# Worked example: the pressure at which Al4Te2SeS (P3m1) reaches a given mean nearest-neighbour distance

For Al4Te2SeS (P3m1) we seek the pressure that brings its mean nearest-neighbour distance to 2.5132 Å, allowing a tolerance of 0.0010 Å. The calculations are run with PBE+D3(BJ) in CP2K 2026.2. It should be borne in mind that the computations are limited to 0, 0.5, 1 and 2 GPa.

A first calculation at 0 GPa yields 2.5160 Å. It is known that pressure usually brings the atoms closer together. With the present result too high, that points us towards 0.5 GPa, and the calculation there gives 2.5101 Å. The neighbouring settings 0 GPa and 0.5 GPa give results on either side of the target of 2.5132 Å, and neither is within the tolerance. Of the two, 0 GPa comes closer, with 2.5160 Å. If the result varied linearly between them, the target would be reached at about 0.24 GPa.